Searching films with (001) faces for a wanted surface energy

Which crystal should we pick? The candidates are 13 films with (001) faces. The goal is a surface energy of 2.4 J/m², within 0.1 J/m². We compute the surface energy of each candidate separately, with PBE in SIESTA.

The table below lists the mean nearest-neighbour distance for each candidate. These values come from earlier calculations.

| candidate | crystal structure | film | mean nearest-neighbour distance (Å) |
|---|---|---|---|
| W(001) | bcc | 14.3 Å | 2.7126 |
| PdF2(001) | rutile | 5.2 Å | 1.9996 |
| LiO2(001) | Pnnm | 6.6 Å | 1.5757 |
| Ni4W(001) | I4/m | 7.1 Å | 2.4611 |
| TiSi(001) | Pnma | 5.0 Å | 2.4891 |
| VPt2(001) | Immm | 16.9 Å | 2.6989 |
| TiS2(001) | Fd-3m | 9.6 Å | 2.3448 |
| MgZn(001) | C2/m | 9.2 Å | 2.7479 |
| ScN(001) | rock salt | 11.3 Å | 2.2097 |
| HfO2(001) | I4_1/amd | 13.2 Å | 2.0739 |
| ScInO3(001) | C2/m | 13.1 Å | 2.1024 |
| Cu2Ru(001) | I4/mmm | 11.6 Å | 2.5579 |
| NaLuO2(001) | I4_1/amd | 5.0 Å | 2.2167 |

For films with (001) faces, past results show a trend. When the mean nearest-neighbour distance is larger, the surface energy is mostly higher as well. We let this guide the search.

The first candidate is W(001). Its surface energy comes out at 4.2 J/m².

Too high, so the next pick has a smaller mean nearest-neighbour distance. That is ScN(001), at 2.2097 Å, and it comes out at 1.3 J/m².

A linear estimate from the last two results points to a mean nearest-neighbour distance near 2.4005 Å. The closest remaining candidate is TiS2(001), with 2.3448 Å. Its result is 0.4 J/m².

TiS2(001) did not behave as the rule of thumb predicts. Its result lies further from the target. So more than the mean nearest-neighbour distance is at play. On to the next step. To bring the value up, the next candidate has a larger mean nearest-neighbour distance: VPt2(001) (2.6989 Å). The result is 2.4 J/m².

Target met. The result for VPt2(001) is 2.4 J/m². The search took four runs in all.